We want the maximum zone-centre phonon frequency without LO shift of ZnO (rock salt) at 246 cm⁻¹, within 10 cm⁻¹. Calculations with PBE in VASP tell us which biaxial strain in the (001) plane achieves this. We treat the settings as a discrete list: 0, +1.5, +3 and +4.5 %. A run at any value outside this list is not possible.

The first run, at +3 %, gives 328 cm⁻¹. The value lies above the target. A single run gives no direction, so we add a second run at +4.5 %, which gives 377 cm⁻¹. A linear estimate from the last two runs points to about +0.5 %. We run at 0 %, the closest setting we have, and get 210 cm⁻¹. If we draw a straight line through the last two results, it hits the target near +1.0 %. At +1.5 %, the nearest setting, we obtain 274 cm⁻¹. No available setting meets the tolerance. The target of 246 cm⁻¹ falls between 0 % and +1.5 %, of which +1.5 % comes closer with 274 cm⁻¹. Interpolating linearly between them, we expect the target at roughly +0.8 %.